## Search among crystals of space group Pnma that contain phosphorus for a given density

Target: a density of 7.78 g/cm³, within 0.30 g/cm³, among 9 crystals of space group Pnma that contain phosphorus. Each candidate is calculated in turn with PBE in VASP.

The candidates, with their known mean atomic mass:

| candidate | mean atomic mass (u) |
|---|---|
| LiMgP | 20.74 |
| LiFePO4 | 22.54 |
| MgAuP | 84.08 |
| MnCoP | 48.28 |
| NiAgP | 65.85 |
| WP | 107.41 |
| MnNiP | 48.20 |
| HfNbP | 100.79 |
| LiMnPO4 | 22.41 |

Among crystals of space group Pnma that contain phosphorus, a higher mean atomic mass has mostly gone with a higher density in earlier results. The search uses this as a guide.

MnNiP comes first and gives 7.04 g/cm³.

To raise the result, MnCoP is chosen for its higher mean atomic mass of 48.28 u. It gives 7.11 g/cm³.

The result is too low. Next is MgAuP, whose mean atomic mass is higher (84.08 u), giving 7.78 g/cm³.

This is within tolerance of the target, 7.78 g/cm³, so this crystal is the one sought. The search took three runs.